We have 12 crystals of four elements. We want one whose effective electron mass is 0.351 mₑ, give or take 0.020 mₑ. Candidates are calculated one by one with PBEsol in GPAW.

Each candidate's band gap is already known from earlier work. Here they are.

```
candidate           band gap (eV)
ZrZn2SiO6 (R3)               3.48
Cs4HfPbCl12 (R-3m)           1.69
SrC2N2O2 (C2/c)              5.16
RbKCa2F6 (Fm-3m)             6.36
ZnH8Br2N4 (C2/m)             4.25
Ge2SnS4O2 (P1)               1.48
AlCuSeS (Cc)                 1.30
Al3InSbAs3 (Ima2)            0.61
Zn2CdTe2Se (I-4m2)           0.79
Mg2Zn3CdO6 (Cm)              1.06
Si3Ge2CN8 (Pm)               1.49
Sr2ZrHfO6 (P4mm)             3.42
```

We use a rule from earlier results for crystals of four elements. A larger band gap usually comes with a larger effective electron mass. This guides the choice.

First up is AlCuSeS, with a result of 0.158 mₑ.

That is too low. So we pick a crystal with a larger band gap: Sr2ZrHfO6, whose band gap is 3.42 eV. It gives 0.568 mₑ.

A straight line through the last two results puts the target at a band gap of about 2.30 eV. Of the candidates left, Cs4HfPbCl12 comes nearest, at 1.69 eV, and it gave 0.829 mₑ.

So Cs4HfPbCl12 moved us away from the target. The rule of thumb fails here, and the band gap is not the whole story. The search goes on. A smaller band gap should bring the value down. So we try Ge2SnS4O2, at 1.48 eV. The result is 0.359 mₑ.

That matches 0.351 mₑ. The search ends after four runs.